Finding the strain along [110] under uniaxial stress that gives Mo (bcc) its target Drude plasma energy

Goal: find the strain along [110] under uniaxial stress at which the Drude plasma energy of Mo (bcc) reaches 8.667 eV, within 0.002 eV. We run PBEsol calculations in SIESTA. Before these calculations, another method, r2SCAN, relaxes the crystal structures. The only settings we can calculate are -1, -0.5, 0, +0.5 and +1 %.

We start at 0 % and get 8.659 eV. Below target, direction unknown. Second run at −0.5 %: 8.663 eV. A straight line through the last two runs reaches the target at about −1.00 %. The nearest available setting is −1 %, and it gives 8.672 eV. Between the neighbouring settings −1 % and −0.5 %, the result passes 8.667 eV, but neither run lands within the tolerance. The closest setting is −0.5 % with 8.663 eV. A linear estimate places the target at roughly −0.72 %.

Here are the runs from this entry, in the order they ran.

```
strain (%),Drude plasma energy (eV)
0,8.659
-0.5,8.663
-1,8.672
```